The task is to find which of 10 crystals that contain selenium reaches a density of 4.4 g/cm³ ±0.1 g/cm³. Candidates are run one by one with AM05 in SIESTA 5.4.2.

Known mean atomic mass of each candidate:

```json
[
  {"candidate": "Hg2TeSe", "structure": "R3m", "mean atomic mass (u)": 152},
  {"candidate": "MgCd4HgSe3S3", "structure": "Cm", "mean atomic mass (u)": 84},
  {"candidate": "Zn5TeSe2S2", "structure": "I-4m2", "mean atomic mass (u)": 68},
  {"candidate": "LiInSe", "structure": "P4/mmm", "mean atomic mass (u)": 67},
  {"candidate": "MgZn3Te2SeS", "structure": "Pm", "mean atomic mass (u)": 73},
  {"candidate": "K8SeS3", "structure": "Pm-3m", "mean atomic mass (u)": 41},
  {"candidate": "ZnCd2SeS2", "structure": "P3m1", "mean atomic mass (u)": 72},
  {"candidate": "Cd3TeSeS", "structure": "Cm", "mean atomic mass (u)": 96},
  {"candidate": "MgSe", "structure": "rock salt", "mean atomic mass (u)": 52},
  {"candidate": "MgPb2Se2S", "structure": "Immm", "mean atomic mass (u)": 105}
]
```

Earlier results for crystals that contain selenium show that a higher mean atomic mass mostly goes with a higher density, which guides the choice here.

The first candidate is MgSe, with a density of 4.1 g/cm³. Fell short. Next, LiInSe, whose mean atomic mass is higher at 67 u, gives 4.4 g/cm³. So this one matches 4.4 g/cm³, and the search ends here.